Which of 13 crystals that contain hafnium has a formation energy of -0.6513 eV/atom, within 0.1000 eV/atom? We calculate the formation energy for one candidate at a time with SevenNet-l3i5 in SevenNet.

The following table gives the mean nearest-neighbour distance of the candidates, taken from earlier calculations.

| candidate | structure | mean nearest-neighbour distance (Å) |
|---|---|---|
| Hf2CN | P4/mmm | 2.285 |
| ZrHf3O8 | P-4m2 | 2.071 |
| HfTi2GeO8 | Pm | 1.854 |
| ZrHf3O8 | Pmm2 | 2.067 |
| Zr2HfSiN2 | Amm2 | 2.246 |
| Hf2V2SiGe | P4mm | 2.619 |
| Zr3HfS8 | Pmm2 | 2.572 |
| ZrHf3Ni7Ge6 | R-3m | 2.509 |
| Hf8Al3Ga | P422 | 2.796 |
| ZrHf | R-3m | 3.190 |
| HfTiTaN3 | P3m1 | 2.181 |
| HfGeTe4 | Cmc2_1 | 2.765 |
| HfTiCN | R3m | 2.209 |

For crystals that contain hafnium, earlier results link a larger mean nearest-neighbour distance to a higher formation energy in most cases. The choice of candidates follows this rule. We start with Zr2HfSiN2 and obtain a formation energy of -1.0275 eV/atom. The value is too low. Hf2CN, with a larger mean nearest-neighbour distance of 2.285 Å, comes next and gives -1.4633 eV/atom. Against expectation, Hf2CN moved the result away from the target. The mean nearest-neighbour distance alone does not decide, and the search continues. We need a higher value and therefore a larger mean nearest-neighbour distance. The next candidate, Zr3HfS8 (2.572 Å), yields -1.3307 eV/atom. Since the value is below the target, the next choice is Hf8Al3Ga, whose mean nearest-neighbour distance is larger at 2.796 Å. The result is -0.3164 eV/atom. Drawing a straight line through the last two results gives a mean nearest-neighbour distance of about 2.722 Å for the target. Next, then, is HfGeTe4 (2.765 Å), with -0.4798 eV/atom. The value is too high. Hf2V2SiGe, with a smaller mean nearest-neighbour distance of 2.619 Å, comes next and gives -0.6892 eV/atom. This crystal is the one that was looked for, and the search ends.